### Finding the biaxial strain in the (100) plane that gives Ba2ZrSnO6 (P4/mmm) its wanted volume per atom

The task: find the biaxial strain in the (100) plane that gives Ba2ZrSnO6 (P4/mmm) a volume per atom of 14.56 Å³, within 0.06 Å³. We use rigid-ion Morse in LAMMPS 22 Jul 2025. The available runs use -1.5, 0, +1.5 and +3 %, and nothing lies in between.

A first run at 0 % returns 14.43 Å³. The current result is too low. Since stretching a crystal usually gives it more volume, the next run moves to +3 %, which gives 15.08 Å³. Since the results at 0 % and +3 % bracket the target, we try +1.5 %, which lies between them, and obtain 14.75 Å³. Between 0 % and +1.5 %, which sit next to each other among the settings, the result crosses 14.56 Å³. Neither value lies within the tolerance, so the search ends without a match. 0 % gives the nearest result, 14.43 Å³. Interpolating linearly, the target falls at about +0.6 %.

All runs from the steps above appear in the table below, in the sequence in which they take place.

\begin{tabular}{lr}
\hline
strain (\%) & volume per atom (Å³) \\
\hline
0 & 14.43 \\
3 & 15.08 \\
1.5 & 14.75 \\
\hline
\end{tabular}